Here it is shown how one of 13 crystals of space group P-3m1 can be found with an effective electron mass within 0.030 mₑ of 0.892 mₑ. Each calculation is made with r2SCAN in VASP and covers a single candidate. Earlier calculations have provided the minimum direct gap of all candidates. They are collected in the following table.

```json
[
  {"candidate": "K2PdC2", "minimum direct gap (eV)": 1.6},
  {"candidate": "CaMg2N2", "minimum direct gap (eV)": 2.8},
  {"candidate": "Ca4Nb2O9", "minimum direct gap (eV)": 3.6},
  {"candidate": "Ba2MgO3", "minimum direct gap (eV)": 2.7},
  {"candidate": "LaScAl2O6", "minimum direct gap (eV)": 4.3},
  {"candidate": "Cd2PbS3", "minimum direct gap (eV)": 1.7},
  {"candidate": "Hf2CN4", "minimum direct gap (eV)": 3.1},
  {"candidate": "SrCa2Te3", "minimum direct gap (eV)": 2.9},
  {"candidate": "NaLi2LaSb2", "minimum direct gap (eV)": 1.2},
  {"candidate": "Sc3C2I", "minimum direct gap (eV)": 0.9},
  {"candidate": "La2Se2S", "minimum direct gap (eV)": 2.2},
  {"candidate": "Zn2PbS3", "minimum direct gap (eV)": 1.4},
  {"candidate": "KTlCl2", "minimum direct gap (eV)": 4.2}
]
```

In earlier results for crystals of space group P-3m1, crystals with a larger minimum direct gap mostly showed a larger effective electron mass. Candidates are therefore picked with this trend in mind. First, K2PdC2 is calculated, and a value of 0.387 mₑ is found. The result lies below the target. For this reason Ba2MgO3 is taken next, as its minimum direct gap is larger (2.7 eV). A value of 0.579 mₑ is obtained. This result is too low, so a crystal with a larger minimum direct gap is chosen next: Ca4Nb2O9, whose minimum direct gap is 3.6 eV. It gives 0.869 mₑ. With this crystal the target is reached, so no further candidates need to be calculated.